Target substitution energy among point defects in crystals that contain beryllium

Goal: a substitution energy of 1.2 eV, within 0.3 eV, among 13 point defects in crystals that contain beryllium. One candidate per run, calculated with r2SCAN in the unnamed code. Earlier calculations give the change in volume per atom of each candidate:

```
candidate	crystal structure	defect	change in volume (%)
BeTe	zinc blende	P-doped, cell of 54 atoms	-1.5
BeCdGe2P4	I-4	Cu-doped, cell of 40 atoms	-1.9
BeCdSn2P4	I-4	In-doped, cell of 32 atoms	-0.1
BeAg2SnS4	I-4	In-doped, cell of 32 atoms	-0.1
BeSiN2	Pna2_1	In-doped, cell of 32 atoms	4.1
BeCdGe2As4	I-4	Al-doped, cell of 40 atoms	-0.2
BeCdSn2As4	I-42m	Li-doped, cell of 40 atoms	1.3
BeCd5Se3S3	P3m1	P-doped, cell of 48 atoms	0.0
TaBe2	cubic Laves	Mo-doped, cell of 24 atoms	-1.2
BeO	P4_2/mnm	Br-doped, cell of 64 atoms	4.8
BeSnAsP	Cc	B-doped, cell of 32 atoms	-1.4
MgBe3O4	I-42m	Ga-doped, cell of 64 atoms	0.8
Zn5Be2Se3S4	R3m	I-doped, cell of 42 atoms	1.3
```

Within point defects in crystals that contain beryllium, candidates with a larger change in volume per atom have mostly shown a higher substitution energy in earlier results, which directs the selection.

1. The search starts with Ga-doped MgBe3O4, whose substitution energy comes out as 4.9 eV.
2. The result lies above the target, so the search moves to a smaller change in volume per atom. B-doped BeSnAsP, at -1.4 %, gives 1.8 eV.
3. The linear estimate from the last two results is a change in volume per atom of about -1.8 %. The closest candidate left is Cu-doped BeCdGe2P4, at -1.9 %, which gives 0.4 eV.
4. A straight line through the last two results puts the target at a change in volume per atom of about -1.6 %. Of the remaining candidates, P-doped BeTe comes nearest (-1.5 %) and gives 1.1 eV.

The crystal therefore meets the target 1.2 eV, which completes the search.